Selecting a crystal from crystals that contain nitrogen by its band gap

I search 10 crystals that contain nitrogen for a band gap of 1.0 eV, within 0.1 eV, calculating each candidate in turn with RPBE in SIESTA. For the structures, I used the result of a relaxation with PBE done before these runs.

For every candidate, the mean atomic mass is known in advance and given below.

| candidate | structure | mean atomic mass (u) |
|---|---|---|
| TaNb5N6 | P-62m | 60.79 |
| Ca2WN2 | C2/m | 58.40 |
| Al2Ga2As3N | Cm | 54.02 |
| SiGeN2O | Cm | 28.95 |
| Sc7InN8 | P2/m | 33.85 |
| Sc2TaNbN4 | P-6m2 | 52.47 |
| Sc2Mn2N3Cl3 | P-6m2 | 34.82 |
| Sc5InN6 | C2/m | 35.30 |
| AlGa5In2N8 | P3m1 | 44.83 |
| SiGe2Sn3N8 | Pm | 45.82 |

The choice follows what earlier results show for crystals that contain nitrogen, namely that the band gap tends to fall as the mean atomic mass rises. I start with Al2Ga2As3N, which gives 0.5 eV. Below the target. A crystal with a lower mean atomic mass comes next, SiGe2Sn3N8 with 45.82 u, giving 1.0 eV. With this crystal the search is complete after two runs.